This search goes through 10 films with (110) faces to find an ionisation energy of 5.252 eV, within 0.070 eV. We calculate the ionisation energy with PBE in VASP for one crystal at a time.

The table below lists the band gap of every candidate, taken from earlier calculations.

| candidate | crystal structure | film | band gap (eV) |
|---|---|---|---|
| LaNO4(110) | I4_1/amd | 10.0 Å | 3.120 |
| CsKTe3(110) | Cmc2_1 | 13.9 Å | 0.674 |
| Na2Te(110) | antifluorite | 12.9 Å | 1.950 |
| ZrSiO4(110) | I4_1/amd | 7.1 Å | 4.110 |
| CdSe(110) | zinc blende | 4.4 Å | 1.876 |
| SrS(110) | rock salt | 10.7 Å | 1.951 |
| SiSnC2(110) | I-42d | 8.4 Å | 0.332 |
| Si2Sn(110) | Imma | 9.7 Å, H-capped | 1.177 |
| CaHF(110) | half-Heusler | 11.6 Å | 3.917 |
| NaBr(110) | rock salt | 8.5 Å | 3.650 |

Earlier results for films with (110) faces show that those with a larger band gap mostly have a higher ionisation energy, and this guides the choice of the next candidate. A first calculation for ZrSiO4(110) yields 7.756 eV. Since the value is too high, we choose Si2Sn(110), with a smaller band gap of 1.177 eV. The calculation gives 4.804 eV. From a straight line through the last two results, the target corresponds to a band gap of about 1.622 eV. Of the crystals left, CdSe(110) (1.876 eV) fits best and returns 5.767 eV. The results collected so far and the rule behind the search point to a band gap between 1.177 eV and 1.876 eV. The untried candidates do not reach into this window, so the search closes without a find. Of the crystals computed, Si2Sn(110) comes closest, with 4.804 eV.